We want to find the shear strain between [100] and [010] at which Nb8AsP7 (C2) has a mean nearest-neighbour distance of 2.5358 Å, to within 0.0006 Å. The calculations are done with PBE in GPAW. Each run must use one of the settings 0, +1.5, +3 and +4.5 %. Other settings are not available.

At 0 %, the first calculation gives 2.5369 Å.

The first run used a setting at one end of the available range, and its result came out too high. Only settings on one side are left to try, so the next run uses +1.5 %. It gives 2.5339 Å. Since 0 % and +1.5 % are adjacent settings and their results lie on opposite sides of the target of 2.5358 Å, the search cannot go further. Neither is close enough. Of the two, 0 % comes nearer, giving 2.5369 Å. Drawing a straight line between the two results, the target would lie at about +0.6 %.